## Finding the pressure that gives InAuO (Cmme) a chosen lattice parameter c

The pressure is varied until the lattice parameter c of InAuO (Cmme), calculated with PBEsol in VASP 6.6.1, lies within 0.0300 Å of 3.9833 Å. The choice is limited to 0, 3, 6 and 9 GPa, since runs are possible only there.

The first run, at 0 GPa, gives 4.4940 Å.

So far the result is too high, and pressure usually shortens the lattice parameters. The search therefore continues with 3 GPa, giving 4.1826 Å.

A straight line through the last two runs reaches the target at about 4.9 GPa. The nearest available setting, 6 GPa, gives 3.9944 Å.

At 6 GPa, with 3.9944 Å, the target of 3.9833 Å is met after three runs.